Matching a wanted maximum zone-centre phonon frequency without LO shift among crystals that contain zinc

We have 14 crystals that contain zinc and want one with a maximum zone-centre phonon frequency without LO shift of 242.89 cm⁻¹, give or take 20.00 cm⁻¹. Each candidate gets its own r2SCAN+rVV10 calculation in the unnamed plane-wave code.

The search can draw on the mean atomic mass, known for all candidates and listed below.

| candidate | structure | mean atomic mass (u) |
|---|---|---|
| MgZnGe2O6 | R3 | 33.1 |
| ZnCoSe2 | P-4m2 | 70.6 |
| ZnSn3O4 | I4mm | 60.7 |
| ZnPb3O4 | P4/mmm | 93.9 |
| ScZnInO4 | R3m | 41.3 |
| MgHf2ZnO6 | R3 | 54.3 |
| ZnHg2SeS2 | P3m1 | 101.6 |
| Ti2ZnSn | Pmmm | 70.0 |
| Zn2Cd2SeS3 | P3m1 | 66.3 |
| MgZnO2 | P3m1 | 30.4 |
| ZnO | P4/nmm | 40.7 |
| ZnSiGe2O5 | P3m1 | 35.4 |
| ZnS | rock salt | 48.7 |
| ZnCdO2 | P3m1 | 52.4 |

For crystals that contain zinc, earlier results link the two properties in opposite directions: where the mean atomic mass is higher, the maximum zone-centre phonon frequency without LO shift is mostly lower. That pattern steers the search.

Zn2Cd2SeS3 goes first, with a maximum zone-centre phonon frequency without LO shift of 341.67 cm⁻¹. To bring the value down, we try ZnCoSe2, with a mean atomic mass of 70.6 u, which is higher. It returns 249.92 cm⁻¹. ZnCoSe2 meets the target with 249.92 cm⁻¹, after two runs.